Adjusting share of S replaced by Te to reach a chosen maximum zone-centre vibration frequency in CdS (zinc blende)

Target: a maximum zone-centre vibration frequency of 227.92 cm⁻¹ for CdS (zinc blende), within 2.00 cm⁻¹. To get there, the share of S replaced by Te is changed and each run is calculated in SIESTA 5.4.2 with PBE. Runs can be done only at 0, 25, 50 and 75 %.

Starting at 0 %, the calculation gives 275.64 cm⁻¹. First run used the outermost setting, and the value was too high. That leaves settings on one side only. Next: 50 %, which gives 238.10 cm⁻¹. The last two runs, joined by a straight line, put the target near 64 %. Next is 75 %, the nearest available, with 226.70 cm⁻¹. That is within the tolerance of the target, so the search stops here.